## Screening crystals of space group P4/mmm for a given Debye temperature

The aim is to find, among 13 crystals of space group P4/mmm, a crystal with a Debye temperature of 129.8 K, to within 20.0 K. Each candidate is calculated in turn with PET-OMat-S in UPET 0.3.1.

For each candidate, the mean nearest-neighbour distance is already known from earlier calculations:

| candidate | mean nearest-neighbour distance (Å) |
|---|---|
| CeHfN2 | 2.396 |
| FeNi2Pd | 2.586 |
| TaVC2 | 2.168 |
| CaFe2PbO6 | 2.089 |
| PdPt | 2.791 |
| Mn2ZnAg | 2.708 |
| Al2AsP | 2.596 |
| GaIrRe6 | 2.746 |
| Zr3HfN4 | 2.267 |
| NaLaAsI | 3.095 |
| Ti2TaAlRu4 | 2.674 |
| BaZrAl2O6 | 2.017 |
| In2NiSn | 2.869 |

Within crystals of space group P4/mmm, earlier results link a larger mean nearest-neighbour distance to a lower Debye temperature in most cases. I let this steer the search.

My first run is for CeHfN2. The Debye temperature is 432.4 K.

Above the target, so the next candidate should have a larger mean nearest-neighbour distance. In2NiSn, at 2.869 Å, gives 116.2 K.

This is the crystal I was looking for, so the search ends here.